# BaNaZrBiO6 (F-43m): setting the density by biaxial strain in the (001) plane

Goal: find the biaxial strain in the (001) plane at which BaNaZrBiO6 (F-43m) has a density of 6.543 g/cm³ within 0.020 g/cm³, using PET-MAD-S 1.6+D3(BJ) calculations in UPET 0.3.1. At settings other than -2.4, -1.2, 0, +1.2 and +2.4 %, no runs can be done.

A first calculation at 0 % returns 6.433 g/cm³.
It is known that stretching a crystal usually lowers its density. With the current value too low, that points to -1.2 %, and the run there gives 6.555 g/cm³.
This falls within the tolerance, so the search for 6.543 g/cm³ ends with two runs.